The work function of AlNi (P2_13) as a function of thickness of a film with (001) faces

My aim in this section is to find the thickness of a film with (001) faces at which AlNi (P2_13) attains a work function of 4.627 eV, to within 0.009 eV. The calculations were done with PBE, using CP2K 2026.2. The available data are limited to the settings 4.6, 6.9, 9.3 and 11.6 Å.

A first calculation at 6.9 Å yields 4.537 eV. Being below the target, this result calls for a second run to establish the direction. At 11.6 Å I obtain 4.457 eV.

The direction was wrong. On the other side, at 4.6 Å, I find 4.632 eV. At 4.6 Å the result, 4.632 eV, meets the target. The search is therefore complete after three runs.